The task is to find which of 9 films that contain cobalt has a net spin moment per atom of 0.39 μB, within 0.04 μB. The net spin moment per atom is calculated for one candidate at a time, with PBEsol in VASP 6.6.1. The density of states near the Fermi level of each candidate is known from earlier calculations. The table lists these values.

| candidate | crystal structure | film | DOS within 0.2 eV of the Fermi level (states/eV per atom) |
|---|---|---|---|
| Co6Ru(001) | C2/m | 16.4 Å | 1.49 |
| Co2Cu(10-10) | P-3m1 | 6.4 Å | 1.09 |
| Co3Ag2Pd(11-20) | – | 8 Å, Pd at the surface | 1.12 |
| AlCo2Pt(110) | Pmmm | 4.3 Å | 1.36 |
| BeCo(110) | CsCl type | 3.6 Å | 1.26 |
| ZnCo(11-20) | WC type | 6.4 Å | 0.84 |
| Fe3CoB4(001) | – | 8 Å, Co at the surface | 0.71 |
| Ca3Co6Sb2As4(101) | – | 11 Å, Sb at the surface | 0.82 |
| HfCoIrSi2(110) | Cmme | 7.1 Å | 0.68 |

Within films that contain cobalt, the net spin moment per atom is mostly larger where the density of states near the Fermi level is higher. This rule from earlier results directs the search.

Co2Cu(10-10) is calculated first. It gives 1.14 μB.

The target is lower than this. A lower density of states near the Fermi level is needed. Fe3CoB4(001), with 0.71 states/eV per atom, yields 0.65 μB.

This result is too high. A crystal with a lower density of states near the Fermi level is therefore next. This is HfCoIrSi2(110), with a density of states near the Fermi level of 0.68 states/eV per atom. It gives 0.00 μB.

The search ends without a match. The results so far place the wanted density of states near the Fermi level between 0.68 states/eV per atom and 0.71 states/eV per atom. None of the untried candidates has a density of states near the Fermi level in that range. The closest result is that of Fe3CoB4(001), at 0.65 μB. The search used three runs in total.